**Tuning the effective hole mass of ZrHfO4 (Pc) by biaxial strain in the (001) plane**

At which biaxial strain in the (001) plane does the effective hole mass of ZrHfO4 (Pc) reach 1.931 mₑ, within 0.020 mₑ? PBEsol calculations in VASP 6.6.1 are used to find out. The accessible settings are limited to -0.8, 0, +0.8 and +1.6 %.

We start at 0 % and obtain 1.811 mₑ. With the value too low and only one point so far, the next calculation is placed at +1.6 %, which yields 1.614 mₑ.

A straight line through the two latest results crosses the target at roughly −0.97 %. With −0.8 % as the nearest available setting, the run gives 1.942 mₑ. This meets the target within the tolerance, which ends the search.